Al2Ga3BN6 (Cm), minimum direct gap. Want 3.186 eV, within 0.010 eV. Will scan pressure. LDA calculations in SIESTA 5.4.2. Structures were relaxed beforehand with a different method, PBEsol. We can compute at 0, 2, 4 and 6 GPa and at no other settings.

First run at 6 GPa: 3.381 eV.

The value from the first run was too high. That run was already at an end of the available settings. So the search moves to the one side left. Next is 4 GPa, with 3.318 eV.

By a straight line through the last two points, the target lies at about -0.2 GPa. The run at 0 GPa, the closest setting available, gives 3.185 eV.

That is within the tolerance. We stop here.